We look for the strain along [100] under uniaxial stress at which LiGaO2 (P4/mmm) has a maximum zone-centre phonon frequency without LO shift of 661.7 cm⁻¹ (to within 0.7 cm⁻¹), using PBEsol in Quantum ESPRESSO. Runs can be performed at -3.6, -2.4, -1.2 and 0 %, but not at any intermediate setting.

At 0 %, the first result is 671.9 cm⁻¹. A value that is too high at an end setting leaves only one direction open. Moving that way, we try -1.2 % next and find 667.1 cm⁻¹. The last two runs suggest, on a straight line, a setting of about -2.6 %. We use -2.4 % and get 661.9 cm⁻¹. That result meets the target of 661.7 cm⁻¹ within the tolerance, and we stop after three runs.